For Sb2S3 (single layer), the lattice parameter a depends on the share of Sb replaced by Bi. The aim is a lattice parameter a of 4.00 Å, within 0.01 Å. We calculate it with PBE in the unnamed plane-wave code. The choice of setting is limited. A run can be made at 0, 25, 50, 75 and 100 % only.

At 50 %, the starting point, the value is 3.95 Å. This is too low. One run does not show which way to go. A second run is therefore made at 100 %. It gives 4.03 Å. The last two runs define a straight line. It meets the target at roughly 81 %. The closest setting available is 75 %, with a result of 4.00 Å. This lies within the tolerance of the target, so the search ends.